**Screening crystals of space group P-4m2 for a target maximum zone-centre phonon frequency without LO shift**

The goal is a maximum zone-centre phonon frequency without LO shift of 207.8 cm⁻¹, to within 20.0 cm⁻¹, among 11 crystals of space group P-4m2. Candidates are calculated one after another with CHGNet 0.3.0 in the chgnet package.

The candidates and their mean nearest-neighbour distances, as obtained in earlier calculations:

```
candidate	mean nearest-neighbour distance (Å)
Zn2SeS	2.3959
GaInSb2	2.7497
Cd2TeSe	2.7446
ZnCdSe2	2.5457
ZnCdTe2	2.7353
GaAl3N4	1.9120
HfTiO4	1.9773
In2AsP	2.6060
HfTi2WO8	1.9994
Hf3NbO8	2.0588
HfSnO4	2.0591
```

Guide for the choice: in earlier results for crystals of space group P-4m2, the maximum zone-centre phonon frequency without LO shift was mostly lower where the mean nearest-neighbour distance was larger. We start with GaAl3N4 and obtain 729.0 cm⁻¹. The result is above the target. We move to a larger mean nearest-neighbour distance and take In2AsP (2.6060 Å), which gives 207.0 cm⁻¹. This crystal is the one sought, and the search ends here.